This brief searches 10 chromium-doped crystals for a gap between filled and empty levels of 0.54 eV within 0.10 eV. Candidates are calculated one by one with r2SCAN in the unnamed plane-wave code.

Earlier calculations supply the distance to the site's neighbours for the candidates, tabulated here.

```
candidate  crystal structure                      defect  mean distance to neighbours (Å)
SiO2                P4_2/mnm  Cr-doped, cell of 48 atoms                           1.8677
ZnSnP2                 I-42d  Cr-doped, cell of 32 atoms                           2.3241
HfO2                P4_2/nmc  Cr-doped, cell of 24 atoms                           1.8348
GaP              zinc blende  Cr-doped, cell of 54 atoms                           2.3510
Ca2VO3                  C2/m  Cr-doped, cell of 48 atoms                           2.2246
Si                   diamond  Cr-doped, cell of 54 atoms                           2.4108
GaCuSe2                I-42d  Cr-doped, cell of 32 atoms                           2.5280
BiFeO3                   R3c  Cr-doped, cell of 30 atoms                           1.9951
ZnS                 wurtzite  Cr-doped, cell of 36 atoms                           2.3874
Al2O3                   R-3c  Cr-doped, cell of 40 atoms                           1.9697
```

Earlier results for chromium-doped crystals show that those with a larger distance to the site's neighbours mostly have a smaller gap between filled and empty levels, which guides the choice. A first calculation, for Cr-doped GaP, gives 0.00 eV. Too low, so the search moves to a smaller distance to the site's neighbours and takes Cr-doped ZnSnP2, with 2.3241 Å. The result is 0.46 eV. The search ends with this crystal, which meets the target after two runs.